Crystals of four elements screened by longitudinal speed of sound

Calculations with MACE-MPA-0 in MACE 0.3.16 were made for one candidate after another, to find among 11 crystals of four elements one with a longitudinal speed of sound of 3.9 km/s within 0.1 km/s.

Values of the volume per atom, taken from earlier calculations, were available for all candidates and are listed below.

\begin{tabular}{lr}
\hline
candidate & volume per atom (Å³) \\
\hline
Nb12AlAgPt2 (P2/m) & 17.7 \\
ZrSi3Ge2N8 (C2/m) & 10.0 \\
SrNbRu2Si2 (P4mm) & 19.9 \\
NbAg3Te3Se (Ima2) & 33.1 \\
VCo2NiSi2 (P2\_1/m) & 11.5 \\
Ta3NbV2N3 (P1) & 12.7 \\
Zn2Cd2Se3S (Pm) & 25.9 \\
AlIn2P2N (Pm) & 20.0 \\
Re3MoSb2S4 (Pm) & 18.8 \\
Hf2Ti2CN3 (Pmm2) & 10.8 \\
Mg8Si2GeSn (I4/mmm) & 22.6 \\
\hline
\end{tabular}

The choice of candidates followed earlier results for crystals of four elements, in which a larger volume per atom mostly came with a lower longitudinal speed of sound. Mg8Si2GeSn was calculated first and gave 5.8 km/s. Since the value was above the target, the search moved to a larger volume per atom with NbAg3Te3Se, at 33.1 Å³, which gave 2.5 km/s. A linear estimate from the last two results placed the target near a volume per atom of 28.6 Å³. The closest remaining candidate was Zn2Cd2Se3S, at 25.9 Å³, which gave 3.9 km/s. The result matched the target of 3.9 km/s within the tolerance, so this crystal was the one sought.